### Effect of biaxial strain in the (0001) plane on the volume per atom of RbPb2PBr2 (P-6m2)

Calculations with PBE, performed in Quantum ESPRESSO, are used to determine the biaxial strain in the (0001) plane at which RbPb2PBr2 (P-6m2) attains a volume per atom of 34.0 Å³, within 0.1 Å³. Results may be obtained at -2, -1, 0, +1 and +2 %, but not at intermediate or other settings.

The search begins at 0 %, where the result is 33.5 Å³. At this stage the result was too low. It is known that stretching a crystal usually gives it more volume. Accordingly, the search moved to +1 %, where the calculated value was 33.9 Å³. As this is within the tolerance of the target value, no further runs were made. The search required two runs.